Aim: the pressure that brings the lattice parameter b of AlCdS2Cl (P2/m) to 3.402 Å, within 0.003 Å. Method: r2SCAN+D3(BJ) in GPAW 26.7.0. The protocol allows runs at 0, 1.5, 3 and 4.5 GPa and at no other settings.

I start at 0 GPa. The result is 3.442 Å. So far the value is too high. It is known that pressure usually shortens the lattice parameters. I therefore choose 3 GPa as the next setting and obtain 3.408 Å. The last step went the right way, but not far enough. I go on to 4.5 GPa and obtain 3.393 Å. Between 3 GPa and 4.5 GPa there is no further setting to try, and the target of 3.402 Å falls between their results. Neither is within the tolerance. Closest: 3 GPa, giving 3.408 Å. Linear estimate for the target: about 3.6 GPa.